### Locating the thickness of a film with (11-20) faces at which ZnBe3Te2S2 (R3m) attains a given mean nearest-neighbour distance

The task is to find the thickness of a film with (11-20) faces that brings the mean nearest-neighbour distance of ZnBe3Te2S2 (R3m) to 2.2165 Å within 0.0020 Å. To this end, calculations were performed with r2SCAN in the unnamed code. Calculations can be carried out only at the following settings: 3.8, 5.8, 7.7 and 9.6 Å.

The initial run was made at 3.8 Å and produced 2.1667 Å. The starting setting was the most extreme one available. Its value fell short of the target. Settings on the far side do not exist, so the search moved the other way. With 5.8 Å, the value is 2.2024 Å. As the last step did not go far enough, though in the right direction, the next setting was 7.7 Å. It produced 2.2063 Å. The direction of the last step was correct, but its size was not sufficient. Proceeding further to 9.6 Å gave 2.2164 Å. The result is within the tolerance, so no further runs are required.